### Selecting from crystals of 5 elements by band gap

Task: among 9 crystals of 5 elements, identify one whose band gap is 4.62 eV to within 0.10 eV. The band gap is obtained with LDA calculations in GPAW, one crystal at a time. Structural relaxation had been carried out beforehand with PBE. For every candidate the mean atomic mass is known in advance:

| candidate | structure | mean atomic mass (u) |
|---|---|---|
| SrTiSnPbSe6 | F-43m | 94 |
| SrTiSnPbO6 | F-43m | 56 |
| Na3LiH8Cl4O4 | C2/m | 14 |
| CsScWMoO8 | P3m1 | 49 |
| NaTeH6O6F | R3 | 18 |
| Ga2In2Sb2AsP | Pm | 90 |
| Ga3In3SbAsP4 | Pm | 73 |
| Ge6Sn3Te3Se2S4 | Cm | 81 |
| Zn3Hg3Te2Se3S | P31m | 110 |

In earlier results for crystals of 5 elements, the mean atomic mass and band gap mostly move in opposite directions, a higher mean atomic mass going with a smaller band gap. This shapes the choice.

We begin with Ga3In3SbAsP4, which gives 0.00 eV. The value is too low. Moving to a lower mean atomic mass, Na3LiH8Cl4O4 (14 u) gives 4.68 eV. This is the crystal we were looking for, so the search ends here.